The aim is to find the pressure at which MnGaPd2 (Heusler) has a mean nearest-neighbour distance of 2.5940 Å, to within 0.0040 Å. Calculations use PBEsol in Quantum ESPRESSO. The choice of setting is limited to 0, 5, 10 and 20 GPa.

First run: 0 GPa, giving 2.6403 Å.
So far the value is too high. We know that pressure usually brings the atoms closer together. The search therefore moves to 5 GPa and obtains 2.6165 Å.
Drawing a straight line through the last two results gives about 9.7 GPa. At 10 GPa, the nearest setting, the result is 2.5954 Å.
This value is within the tolerance of the target. The search took three runs in total.

Table of all runs, in the order carried out:

| pressure (GPa) | mean nearest-neighbour distance (Å) |
|---|---|
| 0 | 2.6403 |
| 5 | 2.6165 |
| 10 | 2.5954 |